Determination of the biaxial strain in the (0001) plane that gives HfTi3CN3 (R3m) a prescribed density

This entry determines the biaxial strain in the (0001) plane at which HfTi3CN3 (R3m) attains a density of 7.527 g/cm³, within a tolerance of 0.020 g/cm³. The calculations use PET-OMAD-S and were run in UPET. The available settings are restricted to 0, +1.5, +3 and +4.5 %, and no intermediate values can be computed.

At 0 %, the starting point, the result is 7.806 g/cm³. At this stage the result is too high. It is known that stretching a crystal usually lowers its density, and the search therefore moves to +1.5 %, where the value is 7.664 g/cm³. A linear estimate from the last two results places the target near +2.9 %. The run is therefore made at +3 %, the closest setting available, and yields 7.528 g/cm³. It agrees with the target of 7.527 g/cm³ within the tolerance, which concludes the search.